This section describes a search among 10 films with (11-20) faces for an ionisation energy of 5.794 eV, within a tolerance of 0.070 eV. Each candidate was calculated in turn with PBEsol as implemented in Quantum ESPRESSO. The following table lists the band gap of each candidate, taken from earlier calculations.

| candidate | crystal structure | film | band gap (eV) |
|---|---|---|---|
| In3SbP2(11-20) | P3m1 | 8.6 Å | 0.99 |
| AlP(11-20) | wurtzite | 9.7 Å | 1.80 |
| ZnHgS2(11-20) | P3m1 | 5.9 Å | 1.80 |
| ZrZnO3(11-20) | R3c | 5.3 Å | 2.95 |
| TaCuO3(11-20) | R-3c | 10.3 Å | 1.27 |
| AlBN2(11-20) | R3m | 8.5 Å | 2.37 |
| BaHfN2(11-20) | R3m | 7.3 Å | 0.57 |
| KClO3(11-20) | R3m | 5.7 Å | 5.57 |
| In3Sb2P(11-20) | P3m1 | 6.7 Å | 0.31 |
| ZnSiN2(11-20) | P3m1 | 9.1 Å | 1.11 |

For films with (11-20) faces, earlier results indicate that the ionisation energy is mostly higher where the band gap is larger. The choice of candidates follows this trend.

We started with BaHfN2(11-20), which gives 3.004 eV.

Too low a value calls for a larger band gap. The next candidate is KClO3(11-20), at 5.57 eV, and it gives 6.722 eV.

This is above the target, so we turned to ZrZnO3(11-20), whose band gap of 2.95 eV is smaller. Its result is 6.641 eV.

Since the result is too high, we moved to a smaller band gap and calculated AlP(11-20) (1.80 eV), obtaining 5.800 eV.

With this result, the crystal is identified after four runs.